Using the unnamed code with PBEsol, we vary the biaxial strain in the (001) plane for GaCuW2O8 (P2) until its strain normal to the plane comes to −1.200 %, within 0.200 %. We can run the calculation at -3, -1.5, +1.5 and +3 %, but not at any other setting.

A first run at +3 % yields −2.325 %. The current result is too low, and a crystal that is stretched in a plane usually gets thinner across it. The search accordingly continues with −1.5 % and obtains 1.283 %. The straight line through the last two results meets the target at roughly +1.6 %. Running at the nearest setting, +1.5 %, gives −1.208 %. This is within the tolerance, so the search stops here.

The runs from this report are summarised below in the order they were made.

```
strain (%)  normal strain (%)
3                      −2.325
−1.5                    1.283
1.5                    −1.208
```